This entry searches 13 crystals that contain lithium for one with a band gap of 3.7 eV, within 0.2 eV. Each candidate is calculated in turn with LDA in ABINIT. The crystal structures were relaxed with r2SCAN before these calculations.

To guide the choice, the mean atomic mass is known for all candidates:

```
candidate,mean atomic mass (u)
Li4Ag2BiSb (P-4m2),71.78
Li4GeCO6 (C2),17.37
Li3BrO (Pm-3m),23.34
K3LiO2 (Pn-3m),26.04
LiBO2 (P2_1/c),12.44
Li2HN (R3m),7.22
Li6BrClO2 (P4/mmm),18.90
LiPt2Sn (P6_3/mmc),128.95
Li2SnN2 (P-3m1),32.12
LiZnP (half-Heusler),34.43
Li2W2O7 (P-1),44.87
Li3ClO (Pm-3m),14.45
LiTaO3 (R3c),47.18
```

For crystals that contain lithium, earlier results point to a simple pattern: the mean atomic mass and the band gap tend to move in opposite directions. A higher mean atomic mass mostly means a smaller band gap, and the choice follows from that. A first calculation for LiBO2 yields a band gap of 5.6 eV. Since the result is above the target, a crystal with a higher mean atomic mass comes next. LiTaO3, at 47.18 u, gives 3.8 eV. This is the crystal that was being looked for, so the search ends here.